The task: find the biaxial strain in the (001) plane at which CdS (rock salt) has a mean nearest-neighbour distance of 2.67 Å, give or take 0.01 Å. Each trial is an r2SCAN calculation run in VASP. Only the settings 0, +1.5, +3 and +4.5 % are open to us, so we work with these.

We start at 0 %. The result is 2.73 Å. We began at one end of the range and got a value above the target. The search can only continue in one direction now. Trying +1.5 % gives 2.70 Å.

From the last two results, a straight line suggests about +3.0 %. So we try +3 %, the nearest available setting. The result is 2.67 Å. This is within the tolerance, so the search ends here.